Screening of crystals of space group Cm for a target formation energy

The task is to find, among 10 crystals of space group Cm, one whose formation energy equals -2.963 eV/atom within 0.100 eV/atom. Each candidate is calculated in turn with SevenNet at the SevenNet-0 level. Earlier calculations have given the mean nearest-neighbour distance for every candidate. These values are collected below.

| candidate | mean nearest-neighbour distance (Å) |
|---|---|
| MgZnSe2 | 2.516 |
| Sc2TaNbAgAu | 2.936 |
| Mg3Zn2CdO6 | 2.012 |
| Al3In2BN6 | 1.849 |
| MgCd4HgS6 | 2.542 |
| Si3Ge8Sn3 | 2.490 |
| CaMg2ZnCd2O6 | 2.053 |
| Sc2Al2SiO8 | 1.845 |
| Si5Sn7 | 2.550 |
| Ti4Pb2ClO9F | 2.022 |

Earlier results for crystals of space group Cm show that a larger mean nearest-neighbour distance mostly goes with a higher formation energy. This is used to guide the choice of candidates. The first candidate is Ti4Pb2ClO9F, and its formation energy comes out as -2.612 eV/atom. Too high a value calls for a smaller mean nearest-neighbour distance, and Al3In2BN6, with 1.849 Å, is calculated next, yielding -0.677 eV/atom. For Al3In2BN6, the rule of thumb fails, as the result departs from the target. Other factors besides the mean nearest-neighbour distance must play a part, and the search proceeds. Since the result is too high, a smaller mean nearest-neighbour distance is required. The candidate Sc2Al2SiO8 (1.845 Å) gives -3.031 eV/atom. This is the crystal that was sought, and the search ends after three runs.